Finding the biaxial strain in the (001) plane that gives Ta3WC4 (C2/m) the wanted density of states near the Fermi level

Problem: at which biaxial strain in the (001) plane does the density of states near the Fermi level of Ta3WC4 (C2/m) reach 0.295 states/eV per atom, to within 0.005 states/eV per atom? We answer this with PBE calculations in CP2K 2026.2. Keep in mind that calculations are available only at -3, -1.5, 0, +1.5 and +3 %, so the answer has to be one of these settings.

At 0 %, the first calculation yields 0.318 states/eV per atom. This is too high, and one run does not tell us which way to go. A second run at +3 % gives 0.378 states/eV per atom.

The linear estimate through the last two runs is about -1.2 %. At -1.5 %, the nearest setting available, the result is 0.294 states/eV per atom. This is within the tolerance, so the search stops here.